Suppose we need an effective electron mass of 0.637 mₑ, within 0.030 mₑ, and have 10 crystals that contain copper to choose from. Using rSCAN in GPAW, we calculate the effective electron mass of one candidate after another. Here is the band gap of each candidate, as found in earlier calculations.

| candidate | structure | band gap (eV) |
|---|---|---|
| GaInCu2O4 | P-3m1 | 0.80 |
| CuBr | zinc blende | 0.85 |
| CuI | zinc blende | 1.60 |
| AlInCu2O4 | P-3m1 | 1.07 |
| TaCu3Se4 | P-43m | 1.77 |
| TaCu3S4 | P-43m | 2.08 |
| ScGaCu2O4 | P-3m1 | 1.33 |
| AlGaCu2O4 | P-3m1 | 1.62 |
| Cu3SbS4 | I-43m | 0.54 |
| TaCu3Te4 | P-43m | 1.31 |

We can use a trend from earlier results: in crystals that contain copper, a larger band gap usually comes with a larger effective electron mass.

Candidate one is Cu3SbS4, and its effective electron mass is 0.177 mₑ. That is too low, so the next crystal should have a larger band gap: TaCu3Te4, with 1.31 eV. It gives 0.979 mₑ. Fitting a straight line to the last two points suggests a band gap of about 0.98 eV. The candidate closest to that is AlInCu2O4 (1.07 eV): 0.545 mₑ. The search ends here without a match. From the results so far and the search rule, the crystal we want should have a band gap between 1.07 eV and 1.31 eV, but none of the untried candidates falls in that range. The closest result was that of AlInCu2O4, at 0.545 mₑ.